We search for the strain along [001] under uniaxial stress that sets the transverse strain of NaAgO (I4/mmm) to -0.157 % within 0.040 %. Each run uses PBE in VASP 6.6.1. Calculations are available only at -2, -1, +1 and +2 %.

Our first run uses -2 % and returns 0.382 %.

The current result is too high. It is known that a crystal that is stretched in one direction usually shrinks across it. This points to -1 %, which yields 0.185 %.

A linear estimate places the target near +0.7 %. The closest available setting is +1 %. The run gives -0.174 %.

This is within the tolerance, so no further run is needed.